**Locating a prescribed band gap within a set of crystals that contain vanadium**

Which of 10 crystals that contain vanadium has a band gap of 2.42 eV, within 0.10 eV? Calculations with HSE06 in VASP are run for one candidate at a time. All calculations start from structures that had been relaxed with PBE+D3(BJ). The table below lists the candidates together with their mean atomic mass, which is already known.

| candidate | mean atomic mass (u) |
|---|---|
| VInP2I2 (Pm) | 80.25 |
| VCl2 (C2/m) | 40.61 |
| TaVWMoO11 (R3m) | 45.84 |
| ScVAs2Cl2 (Pm) | 52.77 |
| VInN2Cl2 (Cm) | 44.11 |
| VSbC2 (R3m) | 49.18 |
| VPt2Te6 (C2/m) | 134.08 |
| ZrV2Se5S (P3m1) | 68.89 |
| V2O5 (Pmmn) | 25.98 |
| VAlSe4 (P2/m) | 65.63 |

Earlier work on crystals that contain vanadium links the mean atomic mass to the band gap inversely. Where the mean atomic mass is higher, the band gap mostly falls. This guides the selection. First, VAlSe4 is examined. Its band gap is 0.00 eV. The value falls short of the target, so the search moves to a lower mean atomic mass. The next candidate, V2O5, has 25.98 u. It yields 3.32 eV. A linear estimate based on the two most recent results suggests a mean atomic mass of about 36.73 u. The nearest remaining crystal is VCl2, whose mean atomic mass is 40.61 u. It gives 4.13 eV. The result for VCl2 moved away from the target, against the rule of thumb. The mean atomic mass is therefore not all that counts. The search goes on. Since the result is too high, a candidate with a higher mean atomic mass is chosen. ScVAs2Cl2 has a mean atomic mass of 52.77 u and gives 1.08 eV. The last two results define a straight line that meets the target at a mean atomic mass near 47.43 u. The candidate TaVWMoO11, with 45.84 u, comes closest. The calculation gives 2.46 eV. It meets the target of 2.42 eV within the tolerance. The search ends after five runs.